Screening crystals that contain magnesium for a target density

Which of 12 crystals that contain magnesium has a density of 4.259 g/cm³, within 0.100 g/cm³? The density is calculated with WC in SIESTA, one candidate at a time.

The mean atomic mass of every candidate is already known and is listed below.

```
candidate           mean atomic mass (u)
CaMg2N2 (P-3m1)                     23.3
MgGeN2 (R3m)                        31.2
MgS2 (R-3m)                         29.5
KMg4AsO3 (P-6m2)                    28.8
MgGa2Te4 (I-4)                      96.3
Mg5ZnS6 (C2/m)                      31.6
MgCu2O4 (I4_1/a)                    30.8
MgZn2S3 (I-4m2)                     41.9
MgSc4HfIn2O12 (C2)                  40.2
MgZnCdTe3 (P3m1)                    97.5
MgCd3Cu2O6 (P3m1)                   48.7
Mg3Cd3Se5S (P3m1)                   69.8
```

The choice is guided by earlier results for crystals that contain magnesium, in which a higher mean atomic mass mostly comes with a higher density.

First, MgGa2Te4 is calculated. The result is 5.027 g/cm³.

This is too high, so the next candidate should have a lower mean atomic mass: Mg3Cd3Se5S, with 69.8 u. It gives 4.354 g/cm³.

Since this result lies within the tolerance, this crystal is the one sought.